To find the pressure that brings the mean nearest-neighbour distance of WTeS (P-6m2) to 2.5586 Å (tolerance 0.0010 Å), we ran a series of PET-MAD-S 1.6+D3(BJ) calculations in UPET 0.3.1. Within this study, runs can be made at 0, 1.5, 3 and 6 GPa and at no other setting.

Starting from 0 GPa, we obtain 2.5699 Å. At this stage the result was too high. It is known that pressure usually brings the atoms closer together, so 1.5 GPa was chosen next, giving 2.5637 Å. From a straight line through the two most recent points, the target lies at roughly 2.7 GPa. At 3 GPa, the closest setting available, we obtain 2.5581 Å. The result agrees with the target of 2.5586 Å within the tolerance, so the search stopped here.